### Search over biaxial strain in the (0001) plane for a chosen density of NbN (NiAs type)

Using PBE in SIESTA 5.4.2, I searched for the biaxial strain in the (0001) plane at which NbN (NiAs type) has a density of 8.158 g/cm³, to within 0.010 g/cm³. The available runs cover -1, -0.5, 0, +0.5 and +1 % and nothing in between.

The run at 0 % comes out at 8.212 g/cm³.

At this point the value was too high, and it is known that stretching a crystal usually lowers its density. Following that, I tried +1 %, which gave 8.094 g/cm³.

The linear estimate from the last two points is +0.46 %. I take +0.5 % as the nearest available setting. It gives 8.153 g/cm³.

This result meets the target within the tolerance, and three runs were enough.